Calculations with PBEsol in Quantum ESPRESSO 7.5 are used to find at which biaxial strain in the (110) plane the density of BaZrO3 (cubic perovskite) equals 6.10 g/cm³, within 0.01 g/cm³. Calculations are available only at -1, 0, +1 and +2 %.

The first run, at 0 %, gives 6.27 g/cm³.
So far the value is too high. It is known that stretching a crystal usually lowers its density, and this points to +2 % as the next setting. The calculation there gives 6.10 g/cm³.
That is close enough to the target of 6.10 g/cm³, and the search stops here.